The question addressed by these mBEEF calculations in VASP is at which biaxial strain in the (110) plane the mean nearest-neighbour distance of GeSn (zinc blende) equals 2.648 Å, within a tolerance of 0.003 Å. Only the settings -2.25, -1.5, -0.75 and 0 % were available for the runs.

Starting from -1.5 %, the first result is 2.623 Å. At this point the result is too low. It is known that stretching a crystal usually moves its atoms apart. This points the search toward 0 %, where the value is 2.655 Å. The target falls between the values obtained at -1.5 % and 0 %. A run at -0.75 %, which lies between them, gives 2.640 Å. Both neighbouring settings, -0.75 % and 0 %, miss the tolerance, although the target of 2.648 Å lies between their results. The search therefore reports 0 % as the closest, with 2.655 Å. Interpolating linearly between the two results gives an estimate of about -0.35 %.